Among 14 crystals that contain neodymium, we seek one with a volume per atom of 13.09 Å³ to within 0.40 Å³, calculating the volume per atom with PBE in VASP for one candidate at a time.

Known values of the mean atomic mass for all candidates are summarised as follows.

| candidate | structure | mean atomic mass (u) |
|---|---|---|
| Nd2Fe15Mo2 | R-3m | 69 |
| NdErNiP2 | P6_3mc | 86 |
| NdNi2Bi2 | P4/nmm | 136 |
| NdSmMn4Ge4 | P4/mmm | 80 |
| Nd2MgNi2 | P4/mbm | 86 |
| Nd4Ga16Co3 | P4/mmm | 81 |
| Nd2NiAs2 | P6_3/mmc | 99 |
| Nd2CdCo4Ge4 | Cmcm | 84 |
| Nd2SmCoSi2 | Pnma | 92 |
| NdSmFe4Co13 | R3m | 68 |
| Nd2CrAl3 | P6_3/mmc | 70 |
| Nd4Ni3Si | R32 | 98 |
| Nd2YCo6Pb3 | P6_3/mmc | 113 |
| Nd9FeMo4 | P6_3/mmc | 124 |

Among crystals that contain neodymium, previous calculations show that a higher mean atomic mass generally accompanies a larger volume per atom. The selection is informed by this correlation. The first candidate, Nd2YCo6Pb3, gives a volume per atom of 18.61 Å³. The result is above the target, so Nd4Ga16Co3, with a lower mean atomic mass of 81 u, is calculated next and gives 18.49 Å³. As this exceeds the target, a crystal with a lower mean atomic mass is chosen next: Nd2Fe15Mo2, with 69 u, which gives 14.02 Å³. With the value too high, a lower mean atomic mass is sought, and NdSmFe4Co13 (68 u) is selected. It returns 13.11 Å³. Agreement with 13.09 Å³ is achieved within the tolerance, identifying this crystal as the one sought.